Using UPET 0.3.1 at the PET-OMat-S level, we searched for the share of Ga replaced by B giving AlGa2In2Sb5 (C222_1) a Young's modulus of 62.6 GPa, within 0.5 GPa. The settings open to us are limited to 25, 50, 75 and 100 %.

We started at 50 %, which gives 63.6 GPa.
The value is above the target. With only one point the direction is unclear, so a second run at 75 % was made, giving 69.0 GPa.
Wrong direction: the other side, at 25 %, yields 61.2 GPa.
62.6 GPa falls between the results for 25 % and 50 %, two adjacent settings, but neither result is within the tolerance, so no setting qualifies. The best is 50 %, with 63.6 GPa. A straight line between them meets the target at roughly 40 %.